We want to know at which biaxial strain in the (010) plane the density of NbReWMoS8 (Pmm2) comes to 6.445 g/cm³, allowing 0.020 g/cm³ either way. PBE+D3(BJ) calculations in VASP 6.6.1 will tell us. The settings you can choose from are -2, -1, 0, +1 and +2 %, and nothing in between can be run.

Our first run is at 0 %. The result is 6.560 g/cm³. At this point the result is too high, and stretching a crystal usually lowers its density. The search therefore continues with +1 %, which yields 6.439 g/cm³. We are within the tolerance now, so the search stops here after two runs. For exactly 6.445 g/cm³, interpolating between the runs gives a setting of about +0.95 %.